Finding a target bulk modulus among crystals that contain calcium

The question here was which of the 10 crystals that contain calcium reaches a bulk modulus of 108 GPa to within 3 GPa. I used PET-OMAD-S in UPET 0.3.1 and calculated the candidates one after the other.

Earlier calculations give the volume per atom for every candidate. I list them below.

```json
[
  {"candidate": "SrCa3Te4", "structure": "Pm-3m", "volume per atom (Å³)": 32.434},
  {"candidate": "Ca2AsP5", "structure": "Cm", "volume per atom (Å³)": 19.755},
  {"candidate": "SrCaTe2", "structure": "P4/mmm", "volume per atom (Å³)": 33.745},
  {"candidate": "Ca2LaPC", "structure": "P4mm", "volume per atom (Å³)": 24.503},
  {"candidate": "Ca2GaGe", "structure": "Amm2", "volume per atom (Å³)": 24.667},
  {"candidate": "CaMg2SbAs", "structure": "P-3m1", "volume per atom (Å³)": 25.272},
  {"candidate": "CaAl2C2", "structure": "P-3m1", "volume per atom (Å³)": 12.829},
  {"candidate": "Ca2Si", "structure": "Pnma", "volume per atom (Å³)": 26.515},
  {"candidate": "CaGaSiH", "structure": "P3m1", "volume per atom (Å³)": 16.449},
  {"candidate": "Ca2MgCd3Sb4", "structure": "Cm", "volume per atom (Å³)": 27.748}
]
```

For crystals that contain calcium, earlier results suggest that the bulk modulus is mostly lower when the volume per atom is larger. I used this rule to pick candidates.

My first calculation was for Ca2AsP5, with a result of 51 GPa. To bring the result up, I went to CaAl2C2, which has a smaller volume per atom (12.829 Å³). Its result was 125 GPa. A linear estimate from the last two results pointed to a volume per atom of about 14.420 Å³. I picked CaGaSiH, with 16.449 Å³, as the closest remaining crystal and obtained 56 GPa. In the end, the search gave no crystal in the range I needed. My results and the search rule placed the wanted volume per atom between 12.829 Å³ and 16.449 Å³, and none of the candidates still open to me has a value there. The nearest result I obtained belongs to CaAl2C2, with 125 GPa.